**Adjustment of biaxial strain in the (0001) plane to obtain a prescribed density for ZrTi2WC4 (R-3m)**

This section describes a search for the biaxial strain in the (0001) plane that brings the density of ZrTi2WC4 (R-3m) to 8.06 g/cm³, with a tolerance of 0.03 g/cm³. All runs use MACE-MPA-0 in MACE 0.3.16. Runs are restricted to the settings -3, -1.5, 0, +1.5 and +3 %.

The first run is made at 0 % and gives 7.93 g/cm³.
The value obtained so far is too low. Since stretching a crystal usually lowers its density, the next run is made with -3 %, which gives 8.23 g/cm³.
From a linear estimate based on the last two results, the target is expected near -1.3 %. The closest setting that can be used is -1.5 %, where 8.08 g/cm³ is obtained.
The search therefore ends, the target of 8.06 g/cm³ having been reached within the tolerance after three runs.

The table below lists each run described above, in the order of execution.

<table>
<tr><th>strain (%)</th><th>density (g/cm³)</th></tr>
<tr><td>0</td><td>7.93</td></tr>
<tr><td>-3</td><td>8.23</td></tr>
<tr><td>-1.5</td><td>8.08</td></tr>
</table>